Using PBEsol in VASP 6.6.1, the strain along [001] under uniaxial stress was adjusted from run to run to bring the volume per atom of WMo (Cmmm) to 15.583 Å³, within 0.006 Å³. The available settings are limited to 0, +0.5, +1 and +1.5 %.

At 0 %, the starting point, the result is 15.539 Å³.

It is known that stretching a crystal usually gives it more volume. As the value at this point was too low, +0.5 % was chosen next and returned 15.569 Å³.

Moving further in the same direction, to +1.5 %, gives 15.632 Å³.

The target falls between +0.5 % and +1.5 %. A run at +1 %, within that range, returns 15.600 Å³.

The search ends without a match. The target of 15.583 Å³ lies between the results for +0.5 % and +1 %, which are neighbours among the available settings, yet both are outside the tolerance. +0.5 % comes closest with 15.569 Å³. Interpolating linearly gives roughly +0.73 %.